Calculations with PBE0@PBE in GPAW determine the pressure at which the band gap of PbF2 (fluorite) comes to 6.30 eV, within 0.02 eV. All calculations use structures relaxed earlier with PBEsol. The accessible settings are limited to 0, 5, 10, 15 and 20 GPa.

The first run, at 0 GPa, gives 6.46 eV. Since the first run, at an extreme setting, came out too high, only the settings on one side remain. Setting 5 GPa follows and gives 6.37 eV.

A straight line through the last two runs reaches the target at about 8.9 GPa. The nearest available setting, 10 GPa, gives 6.29 eV. This meets the target within the tolerance, and no further runs are needed.